For SrTiO3 (Amm2), the pressure is varied until the lattice parameter b is within 0.0030 Å of 5.4551 Å. The runs use PBEsol in VASP. Results can be obtained for 0, 1.5, 3, 4.5 and 6 GPa, and for no setting in between or beyond.

Starting at 1.5 GPa, the result is 5.4958 Å.

The last result is too high. Given that pressure usually shortens the lattice parameters, the search moves to 3 GPa. This setting yields 5.4807 Å.

The last two runs define a straight line that meets the target at about 5.5 GPa. Running at the nearest available setting, 6 GPa, gives 5.4545 Å.

The result lies close enough to the target of 5.4551 Å, so no further run is needed.